**Finding the strain along [100] under uniaxial stress at which Ni8W (I4/mmm) reaches a target uniaxial stress**

For Ni8W (I4/mmm), we look for the strain along [100] under uniaxial stress that brings the uniaxial stress to 5.71 GPa, allowing a deviation of 0.60 GPa, and we do so by running PET-OMat-S calculations in UPET 0.3.1. We should keep in mind that runs are possible only at -2.4, -1.2, +1.2 and +2.4 %.

Starting at +1.2 %, we obtain 2.89 GPa.

So far the result is too low. Physics tells us that more stretching needs more tensile stress, and following that hint we move to +2.4 %, where the value comes out at 5.33 GPa.

Since this is within the tolerance of the target, the search ends at this point.